## Adjusting the thickness of a film with (100) faces to set the band gap of YSc4N5 (I4/m)

We look for the thickness of a film with (100) faces that brings the band gap of YSc4N5 (I4/m) to 1.257 eV, with a tolerance of 0.030 eV. The calculations use r2SCAN as implemented in VASP. Runs can be carried out at 3.6, 7.2, 10.8 and 14.4 Å but not in between or beyond these settings.

At 14.4 Å, the starting point, the result is 0.641 eV. With the first run already at an end of the range and its value too low, there was just one direction left to go. Moving that way to 7.2 Å gave 1.069 eV. The step helped, though not enough. Continuing to 3.6 Å gives 1.275 eV. Since this lies within the tolerance, no further runs are needed.